# A target effective hole mass among crystals of three elements

Task: among 9 crystals of three elements, find one whose effective hole mass is 0.47 mₑ, within 0.06 mₑ. The effective hole mass comes from PBE+D3(BJ) calculations in VASP, done one at a time. The structures come from an earlier relaxation with PBEsol.

The table below gives the minimum direct gap of every candidate, taken from earlier calculations.

\begin{tabular}{lrr}
\hline
candidate & structure & minimum direct gap (eV) \\
\hline
Tl3Cu5O4 & Cm & 0.413 \\
Ag5BrCl4 & I4/mmm & 2.316 \\
Na3Cu5O4 & Cm & 0.914 \\
Al4N3F3 & C2 & 3.229 \\
Cu5BrCl4 & I4/mmm & 1.441 \\
SrCa2F6 & P-3m1 & 7.369 \\
Li5BrCl4 & I4/mmm & 6.088 \\
Zn5Se4S & R3m & 1.405 \\
MgZnO2 & Cm & 1.972 \\
\hline
\end{tabular}

Earlier results for crystals of three elements show that those with a larger minimum direct gap mostly have a larger effective hole mass. This guides the choice of the next candidate.

The first calculation, for Li5BrCl4, gives 0.97 mₑ.

Since the value is too high, Al4N3F3 is chosen next for its smaller minimum direct gap, 3.229 eV. It gives 1.88 mₑ.

Contrary to the rule of thumb, Al4N3F3 takes the value away from the target. So the minimum direct gap does not settle everything. The search proceeds. Since the value is too high, Tl3Cu5O4 is chosen next for its smaller minimum direct gap, 0.413 eV. It gives 0.52 mₑ.

That settles it: this is the crystal that was looked for.